## Choosing the strain along [100] under uniaxial stress for a set minimum direct gap in Sn2OF2 (P4_2/nmc)

This search looks for the strain along [100] under uniaxial stress that gives Sn2OF2 (P4_2/nmc) a minimum direct gap of 2.14 eV ± 0.01 eV. The runs are made with PBEsol in GPAW 26.7.0. Results can be obtained at 0, +1, +2 and +3 % only.

The search starts at 0 %. The result is 2.12 eV. At the extreme setting of the first run, the value is too low. This leaves settings on one side only. The search moves to +1 %. It gives 2.14 eV. This is within the tolerance of the target. The search ends with two runs in total.